Target: a transverse speed of sound of 1.43 km/s, within 0.05 km/s, among 10 crystals of space group Cm that contain sulfur. Calculations are Stillinger-Weber in LAMMPS, one candidate per run.

I list the known mean atomic mass of every candidate here:

| candidate | mean atomic mass (u) |
|---|---|
| Cd4Te2SeS | 101.98 |
| Cd2SeS | 83.96 |
| Cd7Te5SeS | 109.71 |
| CdHg4Te4S | 145.72 |
| Zn3Cd5S8 | 63.42 |
| Hg7Te5S2 | 150.45 |
| Cd3Hg3Te3Se2S | 125.98 |
| Zn4Te3S | 84.55 |
| Hg5Se2S3 | 125.71 |
| Zn6Cd2SeS7 | 57.53 |

I go by a trend among crystals of space group Cm that contain sulfur: a higher mean atomic mass usually comes with a lower transverse speed of sound.

For Hg5Se2S3, the first candidate, the result is 1.66 km/s. Above target. Next candidate: CdHg4Te4S, mean atomic mass 145.72 u, which is higher. It gives 1.45 km/s. That matches 1.43 km/s within tolerance, so I have my crystal.